This page records a search for the pressure that gives KCl (rock salt) a band gap of 6.13 eV, within 0.04 eV. All runs were made with r2SCAN in VASP 6.6.1. Runs may be carried out at 0, 2, 4 and 8 GPa, and at no other settings.

At 4 GPa, a value of 6.40 eV is found in the first run. The value is too high. Since the direction is not yet known, 8 GPa is tried next, and 6.68 eV is obtained.

About 0.1 GPa is obtained as a linear estimate from the last two runs. 0 GPa is the nearest setting available, and 5.84 eV is found there. A straight line through the last two runs reaches the target at about 2.8 GPa. The nearest available setting, 2 GPa, gives 6.15 eV. Since the tolerance is satisfied, the search stops at this point, after four runs.